The goal here is to find, among 8 crystals that contain nickel, a crystal with a maximum zone-centre phonon frequency without LO shift of 339 cm⁻¹, within 4 cm⁻¹. Each candidate is calculated separately with PET-OMat-S in UPET 0.3.1.

We already have the mean atomic mass for all candidates, as listed below.

| candidate | structure | mean atomic mass (u) |
|---|---|---|
| MnNiPI | P3m1 | 67.88 |
| Mn2NiAu | P4/mmm | 91.38 |
| YGa2Ni2C | I4/mmm | 59.62 |
| Li2Mg4NiPt | R-3m | 45.61 |
| Nb2NiSe6 | P4_2/mnm | 79.81 |
| MnFe2Ni5Pt4 | Pmm2 | 103.37 |
| Ni7Pd | C2/m | 64.66 |
| MnFeNi2 | P4mm | 57.04 |

In earlier results for crystals that contain nickel, the mean atomic mass and the maximum zone-centre phonon frequency without LO shift mostly move in opposite directions, so a higher mean atomic mass points to a lower maximum zone-centre phonon frequency without LO shift. This guides the choice.

A first calculation for MnNiPI gives 285 cm⁻¹. That is too low. Moving to a lower mean atomic mass, we take YGa2Ni2C, whose mean atomic mass is 59.62 u. Its result is 714 cm⁻¹. From a linear estimate, a mean atomic mass of about 66.84 u should hit the target. Of the remaining crystals, Ni7Pd is closest at 64.66 u, and its result is 299 cm⁻¹. The search ends without finding the crystal. As the rule guiding the search and the results so far suggest, its mean atomic mass should be between 59.62 u and 64.66 u. No candidate that has not yet been tried lies in this interval. Of the crystals computed, Ni7Pd gave the closest value, 299 cm⁻¹.